## Adjusting strain along [11-20] under uniaxial stress to set the mean nearest-neighbour distance of Rh5B4 (P6_3/mmc)

Target: mean nearest-neighbour distance of Rh5B4 (P6_3/mmc) equal to 2.1126 Å, tolerance 0.0006 Å. Variable: strain along [11-20] under uniaxial stress. Method: r2SCAN. Program: VASP 6.6.1. Runs are available only at the following settings: -1.5, -1, -0.5 and 0 %.

First run: setting 0 %, result 2.1249 Å.
The current result is too high. It is known that stretching a crystal usually moves its atoms apart. Accordingly, −0.5 % is chosen next. Result: 2.1208 Å.
The last two results, joined by a straight line, put the target near −1.50 %. The run is made at −1.5 %, the closest available setting, and gives 2.1130 Å.
This is within the tolerance, and the search ends.